Finding the strain along [100] under uniaxial stress that gives Sr2TiRuO6 (P4/mmm) a chosen transverse strain

The question is which strain along [100] under uniaxial stress brings the transverse strain of Sr2TiRuO6 (P4/mmm) to 0.40 %, within 0.08 %. Calculations with PBE in VASP answer it. The available settings are -3, -1.5, +1.5 and +3 %. No others can be run.

Starting at +1.5 % yields −0.39 %.

So far the result is too low. Since a crystal that is stretched in one direction usually shrinks across it, the next setting is −3 %. It gave 0.86 %.

The linear estimate from the last two runs is about −1.3 %. The closest setting on offer is −1.5 %. The result is 0.42 %.

This is close enough to 0.40 %. The search is complete.

Run log, in order of execution:

| strain (%) | transverse strain (%) |
|---|---|
| 1.5 | −0.39 |
| −3 | 0.86 |
| −1.5 | 0.42 |